Setting the volume per atom of PtMo3 (Pm-3n): a search over share of Mo replaced by Nb

At which share of Mo replaced by Nb does the volume per atom of PtMo3 (Pm-3n) reach 17.708 Å³, within 0.090 Å³? This is answered with SevenNet-0 calculations in SevenNet 0.13.0. The available settings are limited to 0, 16.7, 50, 83.3 and 100 %.

First run, at 16.7 %: 16.187 Å³. The result falls short of the target, but one point does not fix the direction. Second run at 83.3 %: 17.332 Å³. The value moved toward the target without reaching it, so the next run goes further, to 100 %. It gives 17.646 Å³. The result lies within tolerance. Total: three runs.